## Which of the crystals of space group R3m that contain sulfur has the formation energy we are after

Which of the 11 crystals of space group R3m that contain sulfur has a formation energy of -0.463 eV/atom, give or take 0.020 eV/atom? I checked one candidate at a time with LDA calculations in VASP.

For each candidate, the mean nearest-neighbour distance is known from previous calculations:

| candidate | mean nearest-neighbour distance (Å) |
|---|---|
| Cd5Te4S | 2.694 |
| HgPbTeS | 2.733 |
| Ga4TeSe2S | 2.432 |
| HgPbS2 | 2.589 |
| Zn3BeHg3S7 | 2.300 |
| Al2SeS | 2.368 |
| Al4Cd2Se7S | 2.512 |
| GaAgSO | 2.282 |
| BiSbS3 | 2.722 |
| CdPbS2 | 2.570 |
| AlCuSeS | 2.252 |

Earlier results for crystals of space group R3m that contain sulfur show that those with a larger mean nearest-neighbour distance mostly have a higher formation energy as well, so I used that to guide the choice. I started with Al4Cd2Se7S, which gave -0.819 eV/atom. To bring the value up, I chose HgPbTeS, with a larger mean nearest-neighbour distance of 2.733 Å, and it gave -0.130 eV/atom. A straight line through the last two results puts the target at a mean nearest-neighbour distance of about 2.626 Å. Of the candidates left, HgPbS2 comes nearest (2.589 Å), and it gave -0.263 eV/atom. Since the result was too high, I moved to a crystal with a smaller mean nearest-neighbour distance, CdPbS2 (2.570 Å), and got -0.469 eV/atom. That puts it within the tolerance, so I stopped the search with this crystal.